This section identifies which of 11 crystals of space group P3m1 has a density of 7.430 g/cm³, within 0.200 g/cm³. The density is calculated for one candidate at a time with LDA in SIESTA.

The candidates and their previously known mean atomic mass are as follows.

```
candidate	mean atomic mass (u)
AuPb2SbTe5	152
Co5Ni2Cu	59
ZnSnN2	53
GaAlN2	31
ReMoSe2S2	84
Ga2BSbAs2	70
AlGa5As6	69
CaMg2BiP	66
InCuPd2	98
ScAlInN3	38
ZrSiC2	36
```

Among crystals of space group P3m1, a higher mean atomic mass has in earlier results mostly gone together with a higher density, and the selection follows this relation. The first candidate is ScAlInN3, with a density of 6.019 g/cm³. This is too low, so a crystal with a higher mean atomic mass is taken next: Co5Ni2Cu, whose mean atomic mass is 59 u. It gives 9.757 g/cm³. A linear estimate from the last two results puts the target near a mean atomic mass of 46 u. The nearest remaining candidate is ZnSnN2, at 53 u, which yields 6.636 g/cm³. The search ended without a match. The results so far and the rule that guided the search place the wanted crystal at a mean atomic mass between 53 u and 59 u, but none of the untried candidates lies in that range. The closest result was that of ZnSnN2, at 6.636 g/cm³.